Using VASP with r2SCAN, we searched for the pressure that brought the density of BiFeO3 (R3c) to 8.88 g/cm³, within a tolerance of 0.03 g/cm³. Only the settings 0, 2, 4 and 8 GPa were available for the calculations.

The starting point was 0 GPa, with a result of 8.37 g/cm³.

The value obtained so far was too low. Since pressure raises the density, the search moved to 4 GPa, which gave 8.64 g/cm³.

A straight line through the last two runs reached the target at about 7.6 GPa. The nearest available setting, 8 GPa, gave 8.88 g/cm³.

With this value within the tolerance, the search ended.